**Locating a target minimum direct gap for Y2ScInN4 (I4/mmm) by scanning the biaxial strain in the (110) plane**

At which biaxial strain in the (110) plane does Y2ScInN4 (I4/mmm) attain a minimum direct gap of 1.029 eV, within 0.030 eV? mBJ calculations in VASP address this. All structures had previously been relaxed at the PBE level. The accessible settings are limited to -2, -1, 0, +1 and +2 %.

A first calculation at 0 % returns 1.383 eV. Above target after one run, the search continues at −1 %, with a result of 1.482 eV. Reversing direction, we run at +1 % and obtain 1.202 eV. Linear estimation from the last two points suggests about +2.2 %, so +2 % is run next, yielding 1.018 eV. Since this matches the target of 1.029 eV within the tolerance, no further runs are needed.